Calculations with PBE in GPAW 26.7.0 are used to find out at which share of Se replaced by Te the formation energy of Sn4Se3S5 (R3m) equals −0.33 eV/atom, within 0.01 eV/atom. Only the following settings are available for runs: 0, 33.3, 66.7 and 100 %.

Starting at 100 %, we find −0.25 eV/atom. The result at the extreme setting exceeds the target, which leaves settings on a single side. Of these, 66.7 % is the next to run, and it returns −0.29 eV/atom. From a straight line through the last two points we estimate 33 %. The closest setting available is 33.3 %, giving −0.32 eV/atom. The value falls within the tolerance, so no further runs are needed. In all, the search took three runs.